The biaxial strain in the (001) plane at which KTaO3 (cubic perovskite) reaches a given band gap

This part of the data set asks at which biaxial strain in the (001) plane the band gap of KTaO3 (cubic perovskite) reaches 3.867 eV, within 0.009 eV. The answer comes from calculations with HSE06@PBE in GPAW. The calculations use structures that had first been relaxed with r2SCAN. Calculations exist at -2, -1, 0, +1 and +2 %. Settings in between were not run.

The first setting tried is 0 %, and the result is 3.935 eV.

The value is above the target, and a single run does not show the direction to take. A second run at +1 % gives 3.871 eV.

Since this falls within the tolerance, the search is complete.